### Biaxial strain in the (001) plane as a control parameter for the minimum direct gap of CeO2 (fluorite)

For CeO2 (fluorite), the biaxial strain in the (001) plane required to bring the minimum direct gap to 2.107 eV, within 0.010 eV, was established by a series of r2SCAN calculations with VASP. Only the settings -2, -1, 0, +1 and +2 % could be sampled in the calculations.

The first calculation, performed at 0 %, yielded 2.258 eV. The first result is above the target, so a second point at +2 % was calculated to find the direction of change. A value of 2.104 eV was obtained. This is within the tolerance, and the search was therefore ended.